## A volume per atom to order: picking from crystals that contain germanium

One by one, 11 crystals that contain germanium can be calculated with PBE in VASP 6.6.1. The question is which of them has a volume per atom of 15.81 Å³, within 0.80 Å³.

We already have the mean atomic mass of each crystal, as listed here.

```
candidate,structure,mean atomic mass (u)
Ge2P,P4/mmm,59
In3GeO2,P4/mmm,75
Si5Ge,Pmmm,36
Si3GeC4,P-43m,26
Pt3Ge2,P-6m2,146
GeSn2Se3,I4/mmm,91
MoGe,NiAs type,84
GeSnSe3,P6/mmm,86
GeI,CsCl type,100
GaGe2Se,P-3m1,73
Mg2GeN3,R-3m,27
```

Earlier results for crystals that contain germanium show that those with a higher mean atomic mass mostly have a larger volume per atom. This guides the choice of the next candidate. Calculated first, Si3GeC4 yields a volume per atom of 10.91 Å³. The value is below the target, so the next choice is Ge2P, with a higher mean atomic mass of 59 u, and it gives 21.86 Å³. A straight-line estimate from the last two runs calls for a mean atomic mass of around 41 u. Next comes Si5Ge, the nearest remaining candidate at 36 u, which gives 15.51 Å³. This crystal meets the target, and the search stops here.